We want to know at what biaxial strain in the (0001) plane the density of WS2 (P6_3/mmc) comes to 7.852 g/cm³, give or take 0.030 g/cm³. To find out, we run LDA in SIESTA 5.4.2. You can pick from -2, -1, 0, +1 and +2 %, and no other settings are possible for the runs.

We start at +1 % and get 7.966 g/cm³.

The result so far is too high. Since stretching a crystal usually lowers its density, the next run uses +2 %, which gives 7.841 g/cm³.

This is within the tolerance of the target, so the search stops here.

For the record, interpolation between runs gives about +1.91 % for exactly 7.852 g/cm³.